## Finding the share of Hf replaced by Zr that gives HfO2 (Pca2_1) the wanted band gap

So here's the problem: for HfO2 (Pca2_1), what share of Hf replaced by Zr gives a band gap of 4.55 eV, to within 0.04 eV? We'll work it out with r2SCAN+D3(BJ)-ATM calculations in the unnamed code. We took the structures as relaxed with r2SCAN and then ran the calculations on them. Runs exist for 0, 25, 50, 75 and 100 %. Those are the only settings we can pick from.

At 100 %, the first calculation comes out at 4.40 eV.

So the opening run was at the edge of the range, and it gave too low a value. There is no room to go further out, which means every remaining candidate is on one side. We take 75 % next and get 4.43 eV.

That step went the right way, but not far enough, so we go further, to 25 %. It gives 4.65 eV.

Using a straight line through the two latest runs, we'd expect the target at about 48 %. We run the nearest setting, 50 %, and get 4.47 eV.

Here we run out of settings. The target, 4.55 eV, falls between the results for 25 % and 50 %, which sit next to each other in the list, yet both miss the tolerance. The nearest is 50 % with 4.47 eV, and a linear estimate between them puts the target at roughly 39 %.